# Search among crystals of space group R3 for a given band gap

Using PBE in Quantum ESPRESSO 7.5, the band gap is calculated for candidates from 12 crystals of space group R3 in turn until one lies within 0.100 eV of 0.485 eV. The table lists the formation energy of each candidate, taken from earlier calculations.

| candidate | formation energy (eV/atom) |
|---|---|
| Hf6W6BiSb3 | 0.14 |
| Ti2AgSbO6 | −2.12 |
| Y2ScInO6 | −3.00 |
| Li2NbOsO6 | −1.90 |
| Hf6W6Bi3Sb | 0.30 |
| Li2ZrWO6 | −2.56 |
| TiRu2BiO6 | −1.35 |
| AlGa2InSe6 | −0.50 |
| AlGa2As3 | −0.38 |
| Cr2InBiO6 | −1.54 |
| Al3InO6 | −2.57 |
| Si3C | 0.22 |

The candidates are crystals of space group R3. For such crystals of space group R3, earlier results link a higher formation energy with a smaller band gap in most cases. The choice relies on this link. Starting with Al3InO6, the result is 3.511 eV. To bring the value down, AlGa2As3 is calculated next, with a higher formation energy of −0.38 eV/atom. It yields 0.502 eV. The result matches the target of 0.485 eV within the tolerance, so this crystal is the one sought.